# Searching crystals that contain tungsten for a target formation energy

This search looks among 15 crystals that contain tungsten for one whose formation energy equals −0.47 eV/atom, within 0.02 eV/atom. Candidates are calculated one after the other with PBEsol in Quantum ESPRESSO.

Before the search begins, the mean nearest-neighbour distance of each candidate is taken from earlier calculations and listed in the table that follows.

| candidate | mean nearest-neighbour distance (Å) |
|---|---|
| Nb2W3 (Fmmm) | 2.74 |
| W5MoN6 (P3m1) | 1.98 |
| TaW7 (Pm-3) | 2.60 |
| V2W (cubic Laves) | 2.59 |
| ZrWSi (Ima2) | 2.61 |
| Ta3WC4 (R-3m) | 2.20 |
| TiAl2W (Cmmm) | 2.73 |
| WMoN2 (Imm2) | 2.16 |
| AlCuW2O8 (C2/c) | 1.87 |
| TaWMo (Amm2) | 2.74 |
| TiNb5W2C4 (Pm) | 2.14 |
| V3W (Fm-3m) | 2.60 |
| TaNb3W4 (Cmmm) | 2.73 |
| Ti2VMn4W (R-3m) | 2.49 |
| WAs2 (I4/mmm) | 2.65 |

In earlier results for crystals that contain tungsten, the formation energy mostly rises with the mean nearest-neighbour distance, so that a larger mean nearest-neighbour distance goes with a higher formation energy. The candidates are chosen accordingly. Starting with AlCuW2O8, the calculated formation energy is −2.13 eV/atom. The result is below the target. The search therefore moves to a crystal with a larger mean nearest-neighbour distance, Nb2W3 (2.74 Å), which gives −0.06 eV/atom. The last two results, joined by a straight line, meet the target at a mean nearest-neighbour distance of about 2.57 Å. Of the remaining crystals, V2W (2.59 Å) is closest. It gives −0.05 eV/atom. With V2W, the result moved away from the target instead of toward it. The mean nearest-neighbour distance is a useful guide but not a complete one, and the search continues. To bring the value down, the next candidate should have a smaller mean nearest-neighbour distance. The choice is Ti2VMn4W, at 2.49 Å, which gives −0.30 eV/atom. Since the value is too high, a candidate with a smaller mean nearest-neighbour distance is chosen next. This is Ta3WC4, whose mean nearest-neighbour distance is 2.20 Å, and its result is −0.48 eV/atom. The search is complete after five runs, because this crystal matches the target within the tolerance.